One candidate at a time, the longitudinal speed of sound of 9 crystals of three elements is calculated with PET-OMat-S in UPET 0.3.1 until one lies within 0.2 km/s of 6.1 km/s. The following table gives the mean atomic mass of each candidate, which is already known.

<table>
<tr><th>candidate</th><th>mean atomic mass (u)</th></tr>
<tr><td>Co9Rh2Ir (P-62m)</td><td>77.4</td></tr>
<tr><td>Ti3Co4Pt (R-3m)</td><td>71.8</td></tr>
<tr><td>In5BiSb4 (Cm)</td><td>127.0</td></tr>
<tr><td>Al3NiCu (P3m1)</td><td>40.6</td></tr>
<tr><td>Ti2Al5Co (P4/mmm)</td><td>36.2</td></tr>
<tr><td>RbRu2O6 (Fd-3m)</td><td>42.6</td></tr>
<tr><td>TbLuTe2 (R-3m)</td><td>147.3</td></tr>
<tr><td>FeCoB2 (I-4m2)</td><td>34.1</td></tr>
<tr><td>ZrTi4N5 (R-3m)</td><td>35.3</td></tr>
</table>

In earlier results for crystals of three elements, the longitudinal speed of sound is mostly lower where the mean atomic mass is higher. This is used to choose the next candidate. For In5BiSb4, the first candidate, the longitudinal speed of sound comes out as 3.0 km/s. Since the result is below the target, the next candidate has a lower mean atomic mass. The choice is Ti3Co4Pt (71.8 u), which gives 5.3 km/s. The last two results, joined by a straight line, point to a mean atomic mass near 52.6 u. Next is RbRu2O6, whose mean atomic mass of 42.6 u is closest, and it gives 6.6 km/s. After three runs, the screen ends without a match. Going by the results so far and the rule that guided the search, the wanted crystal should have a mean atomic mass between 42.6 u and 71.8 u, yet none of the untried candidates falls in that range. The closest result was that of RbRu2O6, with 6.6 km/s.